For MnSe (I-4m2), we look for the biaxial strain in the (110) plane at which the band gap equals 1.189 eV to within 0.005 eV. Each run uses PBE in VASP. Only the settings -3.6, -2.4, -1.2 and 0 % can be computed, and the search is restricted to them.

The first run, at 0 %, gives 1.293 eV.

Run one was made at the edge of the available settings. Its value was too high, which leaves settings on one side only. Setting -1.2 % comes next and gives 1.254 eV.

Drawing a straight line through the last two points gives about -3.2 %. The nearest setting we can use, -3.6 %, yields 1.186 eV.

The result is close enough to 1.189 eV, and no further runs are needed.